The share of Cu replaced by Ge at which the lattice parameter a of NiCu (CsCl type) reaches 2.8063 Å, within 0.0009 Å, is sought here by calculations with PBEsol in VASP. The settings considered here are restricted to 0, 6.25, 12.5 and 25 %.

A first calculation at 6.25 % gives 2.7921 Å. This value is too low, and a single run does not show in which direction to proceed, so a second run is made at 0 %. It gives 2.7886 Å. From a straight line through the two most recent results, the target is expected at about 31.6 %. The run is made at 25 %, the nearest available setting, and gives 2.8068 Å. With this value, the target of 2.8063 Å is met within the tolerance, so the search was ended after three runs.